Exercise: setting the maximum zone-centre phonon frequency without LO shift of LiTaO3 (R3c) by changing the biaxial strain in the (10-10) plane

At which biaxial strain in the (10-10) plane does the maximum zone-centre phonon frequency without LO shift of LiTaO3 (R3c) reach 906.0 cm⁻¹, within 1.0 cm⁻¹? We answer this with r2SCAN calculations in the unnamed plane-wave code. You can only run the calculation at the following settings: -1.6, -0.8, 0, +0.8 and +1.6 %.

The calculation at 0 % comes out at 917.5 cm⁻¹. The value lies above the target, and one run alone does not show the direction. So we also calculate at -1.6 % and get 929.6 cm⁻¹. Fitting a straight line through the last two runs gives about +1.52 % for the target. The next run is therefore at +1.6 %, the nearest available setting, and gives 905.5 cm⁻¹. That is close enough to the target of 906.0 cm⁻¹, and we stop after three runs.